For Ta2O5 (C2/c), the pressure is changed until the electronic permittivity is 5.76, within 0.01. All runs are done with PBEsol in the unnamed plane-wave code. Only the values 0, 3, 6 and 9 GPa can be sampled in the calculations.

The first run, at 0 GPa, gives 5.66.

Run one used the outermost setting, and the value came out too low. The remaining settings are all on one side. The search moved to 6 GPa. This run gave 5.76. The result is within the tolerance, so the search stops. In total we made two runs.